## Screening crystals that contain lithium by mean nearest-neighbour distance

We search 10 crystals that contain lithium for a mean nearest-neighbour distance of 2.0108 Å within 0.0400 Å, computing one candidate at a time with r2SCAN in VASP 6.6.1. For each candidate you already know the mean atomic mass, as listed here.

| candidate | structure | mean atomic mass (u) |
|---|---|---|
| Li7Sn2 | Cmmm | 32 |
| LiAsSe2 | R3m | 60 |
| LiAlO2 | P3m1 | 16 |
| LiInSe2 | I4/mcm | 70 |
| Li2MgSnSe4 | Pc | 59 |
| Li2PdI6 | I4/mmm | 98 |
| Li2Sc2Sn | P4/mbm | 45 |
| LiAlSe2 | I-42d | 48 |
| Li4PH | I4_1/a | 10 |
| LiPF6 | R-3 | 19 |

Earlier results for crystals that contain lithium show that a higher mean atomic mass mostly goes with a larger mean nearest-neighbour distance. We use this to choose the next candidate. You start with Li2PdI6, which gives 2.9570 Å. The result lies above the target. You move to a lower mean atomic mass and pick Li2Sc2Sn (45 u), which yields 2.6408 Å. The value is too high. Next is Li4PH, whose mean atomic mass of 10 u is lower, and the result is 1.9947 Å. That matches the target of 2.0108 Å, and the search ends after three runs.